Screening crystals of space group P2/m by minimum direct gap

Among 10 crystals of space group P2/m, which one reaches a minimum direct gap of 2.951 eV, to within 0.100 eV? Candidates are calculated one by one with r2SCAN in the unnamed code. Earlier calculations already give the mean nearest-neighbour distance for every candidate. These values are collected in the following table.

```
candidate   mean nearest-neighbour distance (Å)
Sc4S3O3                                    2.25
Si3SnO8                                    1.81
Nb2O5                                      1.93
MgSnPb2Te4                                 3.12
FeRuS4                                     2.25
Si3Ge                                      2.36
Pb2SeS                                     3.02
KLaZrTiO6                                  2.12
SiGe3                                      2.41
ZrSi3O8                                    1.81
```

Earlier results for crystals of space group P2/m show that those with a larger mean nearest-neighbour distance mostly have a smaller minimum direct gap. This guides the choice of the next candidate.

Si3Ge is calculated first and gives 0.820 eV. The result is below the target. I turn to a crystal with a smaller mean nearest-neighbour distance, Si3SnO8 (1.81 Å), which gives 3.948 eV. A linear estimate from the last two results gives a mean nearest-neighbour distance of about 1.99 Å. The closest remaining candidate is Nb2O5 (1.93 Å). Its result is 2.921 eV. With this, the crystal that meets the target of 2.951 eV is found, and the search ends.